The question addressed here is the strain along [111] under uniaxial stress needed for the mean nearest-neighbour distance of LaAlO3 (cubic perovskite) to reach 2.035 Å within 0.001 Å. It is answered by TPSS calculations run in VASP 6.6.1. Calculations are available only at -4.5, -3, -1.5 and 0 %.

The initial run is made at −4.5 % and gives 2.026 Å. It is known that stretching a crystal usually moves its atoms apart. Given a result that is too low, the search continued with −1.5 %, which gave 2.043 Å. A straight line through the previous two results crosses the target at about −2.9 %. Taking the nearest available setting, −3 %, yields 2.034 Å. With this result inside the tolerance, the search is complete.